Question: which of 12 films that contain oxygen has an electron affinity of 5.5 eV, within 0.2 eV? The electron affinity is calculated one candidate at a time with rSCAN in VASP 6.6.1. The crystal structures had been relaxed with r2SCAN before these calculations. Earlier calculations give the band gap of each candidate:

| candidate | crystal structure | film | band gap (eV) |
|---|---|---|---|
| TiGeO4(100) | P-42_1m | 9.1 Å | 2.47 |
| BSbO4(100) | I-4 | 7.2 Å | 3.30 |
| Y2O3(010) | Pccn | 18.2 Å | 2.38 |
| LaTaSiGeO8(100) | I-4m2 | 10.4 Å | 3.01 |
| HfSiO4(010) | Cmmm | 16.4 Å | 1.99 |
| MgO(001) | rock salt | 12.6 Å | 4.29 |
| GeO2(001) | P4_12_12 | 7.2 Å | 2.76 |
| HfTiO4(010) | P2_12_12 | 10.1 Å | 3.16 |
| LaSO(110) | Cmce | 13.4 Å | 2.07 |
| MgHf2O5(001) | Cmcm | 15.5 Å | 4.17 |
| LiScO2(001) | P4_12_12 | 9.9 Å | 3.89 |
| HfO2(100) | Pca2_1 | 7.8 Å | 4.60 |

The choice of candidates follows a trend seen earlier for films that contain oxygen. Those with a larger band gap mostly have a smaller electron affinity. Run 1, Y2O3(010): 1.6 eV. The result is too low. Moving to a smaller band gap, HfSiO4(010) at 1.99 eV gives 5.4 eV. This crystal meets the target within the tolerance. The search stops here.